Which of 9 crystals of space group P4/mmm that contain aluminium has a Young's modulus of 171 GPa, within 8 GPa? We calculate the Young's modulus for one candidate at a time, with PBEsol in the unnamed code.

Here is the formation energy of each candidate, as known from earlier calculations.

| candidate | formation energy (eV/atom) |
|---|---|
| Al6CuW | 0.00 |
| Al2RhRu | -0.89 |
| AlCo2W | -0.32 |
| AlIr2W | -0.61 |
| Al5Co4Ru | -0.62 |
| TaAl2Cu | -0.26 |
| NbAlRh2 | -0.78 |
| AlRh2W | -0.63 |
| Al5PtW2 | -0.15 |

For crystals of space group P4/mmm that contain aluminium, earlier results link the two properties: when the formation energy is higher, the Young's modulus is mostly lower. We choose candidates with this in mind.

TaAl2Cu goes first. It gives 234 GPa. This is too high. So we pick a crystal with a higher formation energy: Al5PtW2, with -0.15 eV/atom. It gives 190 GPa. We draw a straight line through the last two points. It predicts the target near a formation energy of -0.10 eV/atom. The closest remaining candidate is Al6CuW (0.00 eV/atom). Its result is 77 GPa. The search ends here without a match. The results so far and the search rule place the wanted formation energy between -0.15 eV/atom and 0.00 eV/atom. No untried candidate falls in that range. The closest result is that of Al5PtW2, with 190 GPa.